# Finding the biaxial strain in the (100) plane at which Ga2O3 (C2/m) reaches a chosen minimum direct gap

For Ga2O3 (C2/m), the question is what biaxial strain in the (100) plane gives a minimum direct gap of 2.216 eV, within 0.007 eV. Runs at different settings were calculated in Quantum ESPRESSO 7.5 with PBEsol. It should be kept in mind that runs are possible only at 0, +1, +2 and +3 %.

Starting at 0 %, the calculated value is 2.258 eV. Since the first result was too high and it came from the setting at the very end of the range, the search had to move in the only direction left. This led to +1 %, which gave 2.217 eV. This is within the tolerance of the target, so the search ends here.